# Strain along [001] under uniaxial stress and the c-axis lattice thermal conductivity at 300 K of Ba2SnO4 (I4/mmm): locating a target value

Exercise: at which strain along [001] under uniaxial stress does the c-axis lattice thermal conductivity at 300 K of Ba2SnO4 (I4/mmm) reach 2.82 W/(m K), within 0.06 W/(m K)? We answer this with calculations using PET-OMat-S in UPET. A calculation is possible at -0.8, 0, +0.8 and +1.6 %, but at no other setting.

At +0.8 %, the first calculation gives 2.43 W/(m K).
Too low. With one point we cannot tell which way to move. So we try 0 %. The result is 2.69 W/(m K).
Right direction, not far enough. Next is -0.8 %, which gives 2.98 W/(m K).
The search ends without a match. The results for -0.8 % and 0 % lie on either side of 2.82 W/(m K). Both miss the tolerance. We report 0 %, which comes closest with 2.69 W/(m K). Drawing a straight line between the two results gives about -0.36 % for the target.